Which biaxial strain in the (0001) plane brings the elastic constant C12 of GaInN2 (P3m1) to 138 GPa, within 2 GPa? The answer is sought with PBEsol in Quantum ESPRESSO 7.5. Calculations are available only at the following settings: -3, -2, -1 and 0 %.

We start at 0 % and obtain 108 GPa. The opening run took the outermost setting and fell short of the target. This leaves a single direction open. Moving to -1 % gives 118 GPa. The linear estimate from the last two runs is about -3.0 %. We take -3 %, the nearest setting available, and obtain 138 GPa. Here the result meets the tolerance, and the search ends.

Each run mentioned so far appears in the table below, listed in the order of calculation.

| strain (%) | C12 (GPa) |
|---|---|
| 0 | 108 |
| -1 | 118 |
| -3 | 138 |